Target: a maximum atomic spin moment of 4.441 μB, within 0.200 μB, among 11 crystals that contain selenium. Candidates are run one by one with PBEsol in CP2K 2026.2.

Candidates and their volume per atom, known from earlier calculations:

```
candidate,structure,volume per atom (Å³)
FeSe,NiAs type,15.489
HfVSe4,Cmmm,23.151
VSe,NiAs type,17.118
ZrCrAgSe4,P2/m,22.474
Ru3Pb2Se2,R-3m,19.928
FeSe3C,R-3c,16.552
Cr3Ag2TeSeS5,P3,17.231
MnCu2SnSe4,I-42m,23.608
MnHgSe2,P3m1,27.036
MnCu2SnSe4,Amm2,23.658
Cr2SeS,P3m1,21.736
```

Earlier results for crystals that contain selenium show that those with a larger volume per atom mostly have a larger maximum atomic spin moment. This guides the choice here.

The first candidate is ZrCrAgSe4. Its maximum atomic spin moment comes out at 3.320 μB. Below the target. A larger volume per atom is tried with MnCu2SnSe4 (Amm2) (23.658 Å³), which gives 4.480 μB. With this result the search is complete: this crystal meets 4.441 μB.